The question was which of 10 crystals of space group I4/mmm that contain hydrogen reaches an elastic constant C11 of 69.73 GPa within 4.00 GPa, and we answered it by calculating one candidate at a time with PET-OMAD-S in UPET 0.3.1. The mean nearest-neighbour distance of every candidate is available from earlier calculations and is collected here.

| candidate | mean nearest-neighbour distance (Å) |
|---|---|
| Zr3TiH8 | 1.9686 |
| Sr2HgH6 | 2.1436 |
| Ca2HgH6 | 2.0727 |
| HfH2 | 2.0305 |
| ZrH2 | 2.0639 |
| Ca2CdH6 | 2.0694 |
| Hf3TiH8 | 1.9570 |
| Li2PdH4 | 1.7968 |
| Ba2HgH6 | 2.2292 |
| Ca2ZnH6 | 1.9640 |

For crystals of space group I4/mmm that contain hydrogen, earlier results show a lower elastic constant C11 mostly where the mean nearest-neighbour distance is larger, so this trend guides the search.

The search began with Ca2HgH6, with a result of 89.50 GPa. The value is above the target, and the next candidate therefore has a larger mean nearest-neighbour distance. For Sr2HgH6, with 2.1436 Å, the result is 74.74 GPa. This is too high, so we turned to a crystal with a larger mean nearest-neighbour distance: Ba2HgH6, whose mean nearest-neighbour distance is 2.2292 Å, gives 70.22 GPa. That is close enough to the target, 69.73 GPa, and the search ends with this crystal after three runs.